**Selection of a crystal with a prescribed elastic constant C12 from crystals that contain tungsten**

This record addresses the following question: which of 12 crystals that contain tungsten has an elastic constant C12 of 192.7 GPa, within 7.0 GPa? The elastic constant C12 is calculated for one candidate at a time with PBE in SIESTA. Earlier calculations give the following values of formation energy for the candidates.

| candidate | structure | formation energy (eV/atom) |
|---|---|---|
| WP | WC type | -0.391 |
| WAs | I4_1md | 0.255 |
| NbW3 | Fm-3m | -0.070 |
| LiWO3 | R-3c | -2.239 |
| W3P2C | R32 | -0.145 |
| TaW | CsCl type | -0.097 |
| WSiGe | I4mm | -0.075 |
| CoRu2W | P4/mmm | -0.011 |
| AgWO3 | cubic perovskite | -1.459 |
| WO3 | ReO3 type | -2.153 |
| NbWCO | P3m1 | -0.581 |
| NiW | R-3m | 0.241 |

In earlier results for crystals that contain tungsten, the elastic constant C12 was mostly higher when the formation energy was higher. This tendency is used to select among the candidates.

The search starts with W3P2C, which gives 176.6 GPa. Since the result is below target, CoRu2W is chosen for its higher formation energy of -0.011 eV/atom. It gives 210.3 GPa. The value is above the target. Next comes a crystal with a lower formation energy: TaW, at -0.097 eV/atom. Its result is 196.4 GPa. The result is close enough to 192.7 GPa, so this is the crystal that was looked for. The search took three runs.